Looking for the biaxial strain in the (0001) plane that gives Na6BiP (R-3m) the wanted band gap

Goal for Na6BiP (R-3m): find the biaxial strain in the (0001) plane at which its band gap reaches 1.130 eV, within 0.006 eV. We calculate this with mBJ in VASP 6.6.1. Before these calculations, all structures had been relaxed with PBEsol. The available settings are limited to 0, +1.2, +2.4 and +3.6 %, and the answer must be sought among these.

We started at 0 % and got 1.180 eV.

Since the first run already used an extreme setting and its value was too high, the search can only move one way. +1.2 % is next and gives 1.132 eV.

This falls within the tolerance of the target, and the search ends after two runs.